## Matching a target volume per atom within crystals that contain oxygen

Using MACE-MPA-0 in MACE 0.3.16, we calculate the volume per atom of 17 crystals that contain oxygen one by one until one reaches 24.6 Å³ within 0.6 Å³. Each candidate comes with a known mean atomic mass, listed below.

\begin{tabular}{lrr}
\hline
candidate & structure & mean atomic mass (u) \\
\hline
BaSr2CaZr4O12 & Imm2 & 45 \\
LaErO3 & P3m1 & 71 \\
ScAl2InCd2O8 & Pm & 40 \\
W2SiGeO8 & P3m1 & 50 \\
TlBiSeO & C2/m & 127 \\
CO2 & C222\_1 & 15 \\
MnZn3O4 & Pm-3m & 39 \\
CaNiO2 & R-3m & 33 \\
HfTiSn2O8 & P3m1 & 49 \\
Al2SnPbO6 & R32 & 48 \\
MgZnCdO3 & Imm2 & 42 \\
Ce2AlRuO6 & I4/m & 50 \\
MgSn2PbO6 & P4/mmm & 56 \\
NaBiSO & I4\_1md & 70 \\
CaTi2O5 & Pmmn & 27 \\
Sr2NbSnO6 & P4/mmm & 48 \\
ZnSiO3 & Ibam & 28 \\
\hline
\end{tabular}

Among crystals that contain oxygen, a higher mean atomic mass mostly goes with a larger volume per atom, according to earlier results. The search uses this to pick the next candidate. For ScAl2InCd2O8, the first candidate, we obtain a volume per atom of 12.4 Å³. Since the value lies below the target, we choose a higher mean atomic mass and calculate LaErO3 (71 u), which gives 15.1 Å³. The value falls short, so we move to TlBiSeO, with a higher mean atomic mass of 127 u. It returns 24.7 Å³. That matches the target of 24.6 Å³, and the search stops after three runs.